For CuSn (NiAs type) I look for the share of Sn replaced by In that brings the lattice parameter a to 4.1225 Å within 0.0010 Å. The runs are r2SCAN calculations done in the unnamed plane-wave code. I can only run calculations at the following settings: 0, 6.25, 12.5 and 25 %.

Beginning with 12.5 %, I get 4.1260 Å. The value is above the target. A single run does not tell me the direction, so I try 6.25 % next and get 4.1297 Å. Since the last step led away from the target, the next run is at 25 %, on the other side. It gives 4.1230 Å. The result falls inside the tolerance, and I stop the search at this point.

The table below gathers every run from this entry, in the order I carried them out.

\begin{tabular}{lr}
\hline
share replaced (\%) & a (Å) \\
\hline
12.5 & 4.1260 \\
6.25 & 4.1297 \\
25 & 4.1230 \\
\hline
\end{tabular}